The aim is to find the biaxial strain in its plane at which CdSnTeSe (single layer) has a band gap of 0.41 eV to within 0.02 eV. Each run is a WC calculation in Quantum ESPRESSO. Before these calculations, the structures were relaxed with r2SCAN. Only -1, 0, +1 and +2 % can be used as settings for the runs.

The first run, at 0 %, gives 0.30 eV. This is too low, and one run does not show which way to go. A second run at +2 % gives 0.54 eV.

A linear estimate from the last two points gives about +0.9 %. The closest setting available, +1 %, gives 0.42 eV. This meets the target within the tolerance, which ends the search.